At which biaxial strain in the (001) plane does the density of Au4PbBi (F-43m) come to 15.009 g/cm³, within 0.009 g/cm³? Calculations with PBE in GPAW answer this. The settings that can be run are -1.6, -0.8, 0, +0.8 and +1.6 %, and nothing in between.

At 0 %, the first run gives 14.927 g/cm³. So far the result is too low, and it is known that stretching a crystal usually lowers its density. The search therefore continues with -0.8 % and obtains 14.960 g/cm³. Taking a straight line through the last two points, the target falls at about -1.99 %. Running at the nearest setting, -1.6 %, gives 15.015 g/cm³. With this, the result is within the tolerance and we stop after three runs.